### Using the pressure to reach a given lattice parameter a for Zn3HgS4 (Pm)

At what pressure does the lattice parameter a of Zn3HgS4 (Pm) reach 6.3352 Å, to within 0.0060 Å? We answer this with calculations using PBEsol in VASP 6.6.1. The set of available settings is limited to 0, 1.5, 3, 4.5 and 6 GPa.

Starting at 6 GPa, we obtain 6.2425 Å. The value so far is too low. Since pressure usually shortens the lattice parameters, the next setting should be 4.5 GPa, which gives 6.2692 Å. We are getting closer but have not yet reached the target. A run further on, at 3 GPa, gives 6.2989 Å. A straight line through the last two runs reaches the target at about 1.2 GPa. The nearest available setting is 1.5 GPa, which gives 6.3317 Å. That is within the tolerance, so the search finishes after four runs.